Among 9 crystals of space group C2 that contain phosphorus, we searched for one with a maximum zone-centre phonon frequency without LO shift of 273.5 cm⁻¹, within 30.0 cm⁻¹, calculating one candidate at a time with MACE at the MACE-MPA-0 level. Each candidate's mean atomic mass, known in advance, is listed below.

| candidate | mean atomic mass (u) |
|---|---|
| CsCrP2Se7 | 72.70 |
| LiNbP3HO10 | 22.11 |
| AuSbP2O7 | 44.79 |
| TaNb3P4 | 72.95 |
| Mg2SiSnP4 | 39.91 |
| AuBiP2O7 | 52.72 |
| AlGa2As2P | 57.87 |
| ZnAl2P2I2 | 62.16 |
| KInP2O7 | 29.81 |

Earlier results for crystals of space group C2 that contain phosphorus show that those with a higher mean atomic mass mostly have a lower maximum zone-centre phonon frequency without LO shift. This guides the choice among the candidates.

1. For the first candidate, Mg2SiSnP4, the calculation gives 418.6 cm⁻¹.
2. Being too high, this led us to a candidate with a higher mean atomic mass, namely AuSbP2O7 (44.79 u), for which the calculation gives 1066.6 cm⁻¹.
3. Contrary to the rule of thumb, the result for AuSbP2O7 moved away from the target, which shows that the mean atomic mass alone does not determine the outcome. As the result is too high, TaNb3P4 was taken next because of its higher mean atomic mass, 72.95 u, and it gives 293.5 cm⁻¹.

Since this lies within the tolerance, this crystal is the one that was looked for, and three runs were needed in all.